Finding the strain along [001] under uniaxial stress that gives V2Mo2SeS7 (Pm) a chosen volume per atom

The task is to find the strain along [001] under uniaxial stress at which the volume per atom of V2Mo2SeS7 (Pm) reaches 16.69 Å³, within 0.02 Å³. Calculations with PBE+D3(BJ) in VASP answer it. The search is limited to -3, -2, -1 and 0 %. Runs cannot be made at any other setting.

The opening run uses -2 %. It yields 16.84 Å³. The value so far is too high. It is known that stretching a crystal usually gives it more volume. The next setting is therefore -3 %. It gives 16.69 Å³. This is within the tolerance. The search ends.